For MnGeO4 (Cmmm), we seek the biaxial strain in the (001) plane that brings the band gap to 0.433 eV, allowing a deviation of 0.020 eV. The values come from VASP 6.6.1 calculations with PBE. Calculations are available at -1, 0, +1 and +2 % and at no other settings.

The search opens with a run at 0 %, which gives 0.484 eV.

Because one result cannot indicate the direction, and this one lies above the target, a second point at -1 % is calculated. It comes out at 0.574 eV.

Drawing a straight line through the two latest points, one expects the target at roughly +0.6 %. At +1 %, the nearest setting available, the calculation gives 0.392 eV.

Although the results for the neighbouring settings 0 % and +1 % enclose the target of 0.433 eV, both remain outside the tolerance. The best of them is +1 %, which gives 0.392 eV. By linear interpolation the target would be reached at about +0.6 %.

Each of the runs discussed so far appears in the table that follows, arranged in order of execution.

| strain (%) | band gap (eV) |
|---|---|
| 0 | 0.484 |
| -1 | 0.574 |
| 1 | 0.392 |